Search among crystals that contain arsenic for a given band gap

Which of 9 crystals that contain arsenic had a band gap of 2.0 eV, to within 0.1 eV, was determined by calculating one candidate at a time with r2SCAN0 in VASP 6.6.1. The geometries used here came from an earlier relaxation with r2SCAN.

The mean atomic mass was already known for every candidate, as listed below.

```
candidate           mean atomic mass (u)
NbCd2SbAs4 (Pmm2)                   92.4
MgHgPb2As4 (I-4)                   117.4
MgZnSn2As4 (Aem2)                   78.3
MgZnSn2As4 (I-42m)                  78.3
BaAsH (R3m)                         71.1
Ga4SbAs2P (P-42m)                   72.7
Ga2InAsP2 (Cc)                      65.2
AlGa2As3 (I-4m2)                    65.2
Cd2SiSnAs4 (I-4)                    83.9
```

The choice of candidates followed earlier results for crystals that contain arsenic, in which a higher mean atomic mass mostly came with a smaller band gap.

The first candidate, Ga4SbAs2P, gave a band gap of 1.7 eV. The result fell short of the target, and Ga2InAsP2, whose mean atomic mass was 65.2 u, was chosen for its lower mean atomic mass. It gave 2.6 eV. A linear estimate through the last two results suggested a mean atomic mass near 70.2 u. The nearest remaining candidate, BaAsH at 71.1 u, yielded 2.2 eV. After three runs, the search was closed with no crystal found. The guiding rule and the earlier results placed the mean atomic mass of the wanted crystal between 71.1 u and 72.7 u. No candidate left to try lay in this interval. The nearest value obtained was 2.2 eV, for BaAsH.